Finding the biaxial strain in the (0001) plane that gives SiC (R3m) a chosen volume per atom

The volume per atom of SiC (R3m) is to be brought to 10.414 Å³, within 0.020 Å³, by choosing the biaxial strain in the (0001) plane. PBEsol calculations in the unnamed plane-wave code are used. The possible settings are -1, -0.5, 0, +0.5 and +1 %. Values between them were not calculated.

The first run is made at 0 %. The result is 10.335 Å³.

So far the value was too low. The search moved to +1 % because stretching a crystal usually gives it more volume. This run gave 10.520 Å³.

A straight line through the last two runs reaches the target at about +0.43 %. The nearest available setting is +0.5 %. It gives 10.427 Å³.

The value is within the tolerance of the target, so the search stopped.